### Which biaxial strain in the (0001) plane gives Cs3Sb2I9 (P-3m1) the wanted volume per atom

I looked for the biaxial strain in the (0001) plane that brings the volume per atom of Cs3Sb2I9 (P-3m1) to 51.7 Å³, within 0.1 Å³, using SevenNet-l3i5 in SevenNet and trying one setting after another. Runs are possible only at 0, +0.8, +1.6 and +2.4 %, so that is the set of settings to choose from.

I started at 0 % and got 50.4 Å³. The value so far was too low, and since stretching a crystal usually gives it more volume, the next setting had to lie on the side that corrects this. I chose +1.6 %, which gave 51.6 Å³. Since this lies within the tolerance, the search was complete after two runs.